## Finding the pressure at which SrHfO3 (cubic perovskite) reaches a target lattice parameter a

The question is at which pressure the lattice parameter a of SrHfO3 (cubic perovskite) reaches 4.037 Å, within 0.003 Å. This can be answered with calculations using rSCAN in VASP. Of all the settings one might want, only 0, 3, 6 and 9 GPa can actually be computed.

A first run at 0 GPa comes out at 4.099 Å.

Here it helps to recall that pressure usually shortens the lattice parameters. The value is currently too high, so the next run uses 3 GPa and gives 4.077 Å.

A straight line through the last two runs reaches the target at about 8.5 GPa. The nearest available setting is 9 GPa, which gives 4.038 Å.

That is within tolerance of the target, so the search stops here.